**Lattice parameter b of AgW (Cmmm) as a function of pressure**

The goal is the pressure at which AgW (Cmmm) has a lattice parameter b of 4.282 Å, to within 0.006 Å. Runs use PET-OMAD-S in UPET 0.3.1. The calculations can be run at 0, 2.5, 5 and 7.5 GPa and at no other settings.

A first run at 2.5 GPa yields 4.266 Å. Pressure usually shortens the lattice parameters. With the value so far too low, the search continues at 0 GPa, which yields 4.294 Å. Neither 0 GPa nor 2.5 GPa gives a result within the tolerance, although the target 4.282 Å lies between them and no setting lies in between. Of the two, 0 GPa is closer, with 4.294 Å. A linear estimate places the target at about 1.1 GPa.